### Finding the pressure that gives LaCuS2 (P2_1/c) the mean nearest-neighbour distance I want

The aim is to locate the pressure for which the mean nearest-neighbour distance of LaCuS2 (P2_1/c) comes to 2.350 Å within 0.005 Å, using PBEsol in VASP. The choice is restricted to 0, 4, 8 and 16 GPa, since those are the only settings at which runs can be made.

The first run, at 0 GPa, gives 2.442 Å. Because pressure usually brings the atoms closer together, a result that is too high points toward 8 GPa. Running that setting gives 2.392 Å. Drawing a straight line through the two most recent points puts the target near 14.7 GPa, so the next run is at 16 GPa, the closest setting available, and it yields 2.350 Å. That meets the target within the tolerance, so we can stop here.